At which biaxial strain in the (10-10) plane does the volume per atom of SiC (P3m1) come to 10.486 Å³, within 0.020 Å³? Calculations with EDIP in LAMMPS 22 Jul 2025 answer this. Only the settings -1.5, -0.75, 0, +0.75 and +1.5 % are available for this search.

The search begins at 0 %, which yields 10.377 Å³.

So far the result is too low, and stretching a crystal usually gives it more volume. The next run therefore uses +0.75 % and yields 10.489 Å³. This meets the target of 10.486 Å³ within the tolerance, so no further run follows.